**Crystals that contain oxygen and their band gaps: finding a match**

We're looking among 13 crystals that contain oxygen for one with a band gap of 3.497 eV, give or take 0.200 eV. Each candidate is calculated with vdW-DF-C09 in SIESTA, one after the other. So before starting, here is the formation energy of each candidate, as found in earlier calculations.

| candidate | structure | formation energy (eV/atom) |
|---|---|---|
| CuO | wurtzite | -0.53 |
| Li2TaNbO6 | R-3 | -2.88 |
| Na2NbBiO6 | R3 | -2.03 |
| La3TiAl2O9 | P4/mmm | -3.61 |
| LaLuAl2O6 | R3 | -3.58 |
| SrRuO3 | Imma | -2.16 |
| ScAlCu2O4 | P2/m | -2.35 |
| La2ScAlO6 | R-3 | -3.76 |
| PbZrO3 | cubic perovskite | -2.70 |
| Sr2SO | P4/mmm | -2.58 |
| SrCaZnWO6 | Pc | -2.89 |
| GaAgO2 | P4/mmm | -0.84 |
| SrHfO3 | P4/mbm | -3.80 |

We can lean on what is known for crystals that contain oxygen. There, those with a higher formation energy have mostly shown a smaller band gap, and this guides the choice. The first candidate is Sr2SO, which gives 2.087 eV. We're under the target, so the next candidate should have a lower formation energy. La3TiAl2O9 has -3.61 eV/atom, and it comes out at 0.000 eV. The rule of thumb doesn't hold for La3TiAl2O9: the result got further from the target, so other things matter besides the formation energy. Since that's too low, we look for a lower formation energy. For SrHfO3 the formation energy is -3.80 eV/atom, and the result is 3.619 eV. That meets the target of 3.497 eV within the tolerance, so this crystal is the answer. The search took three runs.